At which pressure does the band gap of H17C20N2ClO4 (P1) come to 3.865 eV, within 0.010 eV? Calculations with HSE06+D3(BJ), run in VASP 6.6.1, are used to answer this. The geometries used here come from an earlier relaxation with rVV10. Runs are restricted to the settings 0, 1.5, 3 and 4.5 GPa.

The search begins at 0 GPa, which gives 4.083 eV. An extreme setting was used first and produced a result above the target. Only one side of the range is left to search. 3 GPa gave 3.904 eV. The last change moved toward the target without reaching it. At 4.5 GPa, further along, 3.860 eV is obtained. This is within the tolerance of the target, and the search ends.